Which of the crystals of space group Cmmm has the maximum zone-centre phonon frequency without LO shift we want

We're looking through 12 crystals of space group Cmmm for a maximum zone-centre phonon frequency without LO shift of 226.66 cm⁻¹, with a tolerance of 20.00 cm⁻¹. The maximum zone-centre phonon frequency without LO shift of each candidate is calculated with PET-MAD-S 1.6 in UPET as we go. Earlier calculations have the bulk modulus for all the candidates, listed below.

```
candidate  bulk modulus (GPa)
TaNb3C4                   220
Al7Ir                     116
TiMo3                     168
Mg6Te5Se                   46
TiNbAl6                   110
Y2PF3                      64
Nb2V2CN3                  281
W4C3                      354
NbWO4                     254
Si4CN3                    219
NbInS2O2                  125
ZnPb3Te4                   41
```

So for crystals of space group Cmmm, earlier results say the bulk modulus and the maximum zone-centre phonon frequency without LO shift mostly rise together. A higher bulk modulus tends to mean a higher maximum zone-centre phonon frequency without LO shift, and we pick on that basis.

Our first calculation is for TaNb3C4, which comes to 585.06 cm⁻¹. The result exceeds the target, and the search turns to a lower bulk modulus. The choice is Y2PF3, at 64 GPa, which yields 506.31 cm⁻¹. The value is too high. A crystal with a lower bulk modulus is taken next, ZnPb3Te4 (41 GPa), and gives 123.05 cm⁻¹. Taking a straight line through the last two results, the target lands at a bulk modulus near 47 GPa, so we try Mg6Te5Se, at 46 GPa, and get 211.77 cm⁻¹. That matches 226.66 cm⁻¹, so the search ends here after four runs.